## Finding a crystal with a set density among crystals that contain mercury

This search covers 8 crystals that contain mercury and looks for a density of 3.696 g/cm³ within 0.300 g/cm³, using HSE06+D3(BJ) as implemented in the unnamed plane-wave code for one candidate after another.

Below is the mean atomic mass of each candidate, known before the search starts.

| candidate | mean atomic mass (u) |
|---|---|
| HgO (P3_221) | 108.3 |
| HgH6C2 (P2_1/c) | 25.6 |
| HgH4C3NF2 (P-1) | 26.6 |
| HgH4C3Br2N (P-1) | 37.7 |
| HgSe (P3_221) | 139.8 |
| HgH4C3NCl2 (P-1) | 29.6 |
| CdHg3O4 (Pm) | 97.3 |
| HgH4C3I2N (P-1) | 46.2 |

Among crystals that contain mercury, a higher mean atomic mass mostly goes with a higher density, according to earlier results. This tells us where to look first.

First up is HgSe, with a result of 9.320 g/cm³.

To bring the value down we choose a lower mean atomic mass: HgH4C3I2N has 46.2 u and gives 4.455 g/cm³.

A linear estimate from the last two results points to a mean atomic mass of about 31.6 u. The closest remaining candidate is HgH4C3NCl2, at 29.6 u. It gives 3.538 g/cm³.

The result lies within the tolerance, so this crystal is the one we wanted.